**Finding the right biaxial strain in the (001) plane for a target mean nearest-neighbour distance of GaAs (zinc blende)**

For GaAs (zinc blende), which biaxial strain in the (001) plane brings the mean nearest-neighbour distance to 2.525 Å, give or take 0.002 Å? We find out by running LAK in VASP. Calculations can be done at 0, +1.5, +3 and +4.5 % and at no other settings.

We start at 0 % and get 2.494 Å. The current value is too low. From physics, stretching a crystal usually moves its atoms apart, so the search moves on to +1.5 %. The result is 2.509 Å. From a linear estimate, the target should lie near +3.1 %. The closest setting available is +3 %, giving 2.524 Å. This lands close enough to 2.525 Å, and we stop.